A search of crystals of space group R-3m that contain zirconium for a prescribed maximum zone-centre phonon frequency without LO shift

This section searches 12 crystals of space group R-3m that contain zirconium for a maximum zone-centre phonon frequency without LO shift of 402.53 cm⁻¹ within 10.00 cm⁻¹, calculating one candidate at a time with PBEsol in the unnamed plane-wave code. The following table lists the candidates together with their bulk modulus, taken from earlier calculations.

| candidate | bulk modulus (GPa) |
|---|---|
| Zr5Al2C3 | 143 |
| ZrMoSi2 | 150 |
| ZrTa6C7 | 328 |
| YZrN2 | 220 |
| ScZrN2 | 240 |
| Zr3Ge3N8 | 206 |
| Zr3NbC2N2 | 272 |
| ZrTaSi2 | 143 |
| Cs4ZrGeCl12 | 11 |
| ZrAlC2 | 205 |
| ZrNbSi2 | 140 |
| LaZrN2 | 194 |

Earlier results for crystals of space group R-3m that contain zirconium show that those with a higher bulk modulus mostly have a higher maximum zone-centre phonon frequency without LO shift. This guides the choice of the next candidate.

The first candidate is ZrTa6C7, whose maximum zone-centre phonon frequency without LO shift comes out as 689.34 cm⁻¹.

Being above the target, the result points to a crystal with a lower bulk modulus. For ZrMoSi2, with 150 GPa, the calculation gives 364.37 cm⁻¹.

By a linear estimate, the target corresponds to a bulk modulus of about 171 GPa. The candidate nearest to this, LaZrN2 at 194 GPa, yields 534.73 cm⁻¹.

For the target of 402.53 cm⁻¹, the required bulk modulus lies between 150 GPa and 194 GPa, as follows from the results collected and the rule applied in the search. No untried candidate has a bulk modulus within these bounds, so the search closes with no match. The closest result was that of ZrMoSi2, 364.37 cm⁻¹.